# Finding a target band gap among crystals of two elements

Which of 13 crystals of two elements has a band gap of 0.886 eV, within 0.100 eV? To find out, the band gap is calculated for one candidate at a time with SCAN in VASP 6.6.1. The structures used here were not relaxed with the same method but had been relaxed beforehand with HSE06.

The following table gives the known mean atomic mass of each candidate.

| candidate | structure | mean atomic mass (u) |
|---|---|---|
| Mg2C | antifluorite | 20.21 |
| GeSe2 | P3_121 | 76.86 |
| GeO2 | P3_121 | 34.88 |
| Sn2Te5 | C2/m | 125.06 |
| SnO2 | rutile | 50.24 |
| CaS | P6_3/mmc | 36.07 |
| MnS | wurtzite | 43.50 |
| MgSe | zinc blende | 51.64 |
| PtS | P4_2/m | 113.57 |
| TlCl | rock salt | 119.91 |
| CdSe | zinc blende | 95.69 |
| MgS | wurtzite | 28.18 |
| PtSe | P4_2/m | 137.03 |

For crystals of two elements, earlier results suggest that the mean atomic mass and the band gap tend to move in opposite directions: a higher mean atomic mass mostly comes with a smaller band gap. This guides the choice of candidates. The first candidate is SnO2, and its band gap comes out as 1.670 eV. Since the value lies above the target, we turn to a crystal with a higher mean atomic mass, namely GeSe2 with 76.86 u, and obtain 1.509 eV. Being above the target, the result points toward a higher mean atomic mass, so we calculate CdSe (95.69 u) and find 0.903 eV. This is within the tolerance around the target of 0.886 eV, so the crystal sought has been found.